**Crystals of space group Cmmm that contain oxygen screened for density**

This section searches 14 crystals of space group Cmmm that contain oxygen for a density of 7.2 g/cm³, within 0.2 g/cm³. Calculations are done individually with VASP, using PBEsol.

The table below gives the mean atomic mass for each candidate.

\begin{tabular}{lr}
\hline
candidate & mean atomic mass (u) \\
\hline
TiTeO4 & 39.9 \\
Zr2HfSn3O9 & 57.4 \\
ZrHf2Pb3O9 & 80.9 \\
PtRuO4 & 60.0 \\
Sr3HfNb2O9 & 51.4 \\
Sr3Hf2SnO9 & 58.8 \\
LaTaO4 & 64.0 \\
Al4TeSeO4 & 37.8 \\
BaTi3Pb2O9 & 56.0 \\
TaCrO4 & 49.5 \\
Sr2I2O & 89.0 \\
Li3TaNb2O9 & 35.4 \\
KTaO3 & 53.6 \\
TiRuO4 & 35.5 \\
\hline
\end{tabular}

Earlier results show that densities of crystals of space group Cmmm that contain oxygen mostly rise with their mean atomic masses. The choice of candidates follows this.

First run: TiTeO4, with a density of 5.5 g/cm³.

Below target. Next is Zr2HfSn3O9, with a higher mean atomic mass (57.4 u). Result: 6.8 g/cm³.

The linear estimate is a mean atomic mass of about 62.8 u. Among the candidates not yet calculated, LaTaO4 is closest with 64.0 u. It gives 7.3 g/cm³.

With this result the target of 7.2 g/cm³ is met. This is the crystal sought.